For 11 crystals of three elements, the aim is to find one with a volume per atom of 23.29 Å³ (tolerance 0.80 Å³). The volume per atom was obtained one candidate at a time, using rVV10 in the unnamed plane-wave code.

The following table lists the mean atomic mass of the candidates, which is known beforehand.

| candidate | structure | mean atomic mass (u) |
|---|---|---|
| TiW3O8 | P2/m | 60.6 |
| Cd4Se3S | P4/mmm | 89.8 |
| Ga3InTe4 | P3m1 | 104.3 |
| Zr3Te5Se | R3 | 110.1 |
| TaSnS4 | P-6m2 | 71.3 |
| IrOsS4 | P2/m | 85.1 |
| GaInTe3 | Cmc2_1 | 113.5 |
| Si2GeC3 | P3m1 | 27.5 |
| Al4RhRu3 | P4/mmm | 64.3 |
| Ga2SeS | Cm | 62.6 |
| RuPBr | P-6m2 | 70.6 |

Previous results on crystals of three elements were used as a guide. For these, a higher mean atomic mass has mostly been accompanied by a larger volume per atom.

IrOsS4 was calculated first and gives 18.33 Å³.

As the result is below the target, Ga3InTe4 was chosen next for its higher mean atomic mass (104.3 u). This gives 32.87 Å³.

Taking the last two results as a straight line, the target corresponds to a mean atomic mass of roughly 91.6 u. Cd4Se3S (89.8 u) is the nearest remaining candidate, and 23.33 Å³ is obtained for it.

This crystal is thus the one that was sought, found after three runs.